We look for the share of Co replaced by Ni that brings the lattice parameter a of TaCo6W (P-6m2) to 5.1537 Å, allowing a deviation of 0.0100 Å. Each run uses EAM in LAMMPS. Calculations can only be carried out at the following settings: 0, 5.56, 8.33 and 16.67 %.

The search begins with a run at 0 %, which gives 5.1864 Å.
Next comes 5.56 %, which gives 5.1753 Å. It is chosen because the first run, made at the extreme setting, gave a value that was too high, so only settings on the opposite side are left to try.
The linear estimate from the last two runs is about 16.4 %. The closest setting we can use is 16.67 %, and there the result is 5.1200 Å.
From a straight line through the two latest points, the target should be near 9.9 %. At 8.33 %, the nearest possible setting, we get 5.1242 Å.
No setting meets the target. The target of 5.1537 Å falls between the results for 5.56 % and 8.33 %, two neighbouring settings, yet both miss it by more than the tolerance. The nearest result comes from 5.56 %, at 5.1753 Å, and a straight line between the two gives roughly 6.7 %.